We searched for the share of In replaced by Ga that brought the lattice parameter a of InHgPSe (R3m) to 4.212 Å, within 0.003 Å, using PBEsol calculations in the unnamed code. Runs were limited to 0, 7.69, 14.29 and 25 %, and the answer was sought among these settings only.

The first run, at 25 %, gave 4.162 Å. The opening run sat at one end of the range of settings, and its result was too low. That left settings on one side only, and the run at 7.69 % that followed gave 4.196 Å. Since the last step had not gone far enough, the next run was at 0 %. The result was 4.214 Å. The value fell within the tolerance around the target of 4.212 Å, which ended the search.

Below, the runs are listed in the order they were made.

| share replaced (%) | a (Å) |
|---|---|
| 25 | 4.162 |
| 7.69 | 4.196 |
| 0 | 4.214 |